Finding the thickness of a film with (110) faces at which PbSe (rock salt) reaches a target electron affinity

Here the task is to tune the thickness of a film with (110) faces until the electron affinity of PbSe (rock salt) is 3.3 eV, within 0.1 eV. The runs are done with PBE in GPAW. Keep in mind that runs exist for 4.4, 8.8, 13.2 and 17.6 Å only.

The calculation at 8.8 Å comes out at 3.6 eV. The value lies above the target, and one run alone does not show the direction. So we also calculate at 17.6 Å and get 3.9 eV. The last step went the wrong way, so the next run is on the other side, at 4.4 Å. It gives 3.3 eV. The result is within the tolerance, and the search is finished after three runs.